The question is at what biaxial strain in its plane the work function of TaWTe4 (single layer) reaches 5.052 eV, to within 0.008 eV. It is answered by calculations with MS2 in GPAW 26.7.0. We can run at -2, -1, 0, +1 and +2 % and at no other settings.

First run at +2 %: 5.098 eV. Value too high on the first run, at the limit of the range. With only one side left to try, 0 % is the obvious next step. It returns 5.051 eV. That meets the target: 0 %, with 5.051 eV, after two runs in all.